We calculate the density of 13 crystals of space group R-3m one by one with PBE in the unnamed code until one lands within 0.3 g/cm³ of 3.4 g/cm³. Each candidate's mean atomic mass is already known and appears below.

```
candidate   mean atomic mass (u)
MgO                           20
Cs2Mo2PbO8                    61
Pb3S2                        137
Ga2F                          53
Ge7I                          79
Hf3N4                         84
Na2Al2O                       23
Na2BrF                        36
Bi3S2                        138
Li7Sb                         21
Al3As2                        46
ZrNb2N3                       53
K3NaTe2                       66
```

For crystals of space group R-3m, earlier results link a higher mean atomic mass to a higher density in most cases, and the search follows this trend.

Starting with Ge7I, we obtain 5.1 g/cm³.

Above target. Next comes ZrNb2N3, with a lower mean atomic mass (53 u), and the result is 7.9 g/cm³.

The value for ZrNb2N3 goes the wrong way despite its mean atomic mass. The rule of thumb has limits, and the search carries on. To bring the value down, we pick a crystal with a lower mean atomic mass, MgO at 20 u. It gives 3.5 g/cm³.

This crystal meets the target of 3.4 g/cm³, so the search ends after three runs.